This section describes a search for the pressure that brings the volume per atom of AlCuF4 (P-43m) to 13.1 Å³, with a tolerance of 0.1 Å³. All runs use SevenNet-l3i5 in SevenNet 0.13.0. The available settings are limited to 0, 2, 4 and 6 GPa, and no runs are possible at other values.

The initial setting is 4 GPa, for which the calculation gives 13.4 Å³.
Because pressure lowers the volume per atom and the current value is too high, 6 GPa is chosen for the next run. It yields 13.1 Å³.
With this result inside the tolerance, the search is complete after two runs.